For WMo2C3 (P-6m2), the goal is a lattice parameter a of 2.903 Å within 0.001 Å, and r2SCAN calculations in the unnamed code are used to find the pressure that achieves it. Runs were possible at 0, 3, 6 and 9 GPa and at no other settings, which limits the question to these points.

Starting at 0 GPa, the calculation returns 2.911 Å. The value so far was too high. Because pressure usually shortens the lattice parameters, the next run used 6 GPa, which gave 2.895 Å. Following a linear estimate of about 3.0 GPa from the last two runs, we take the closest available setting, 3 GPa, which gives 2.903 Å. This lies within the tolerance, so the search ends here.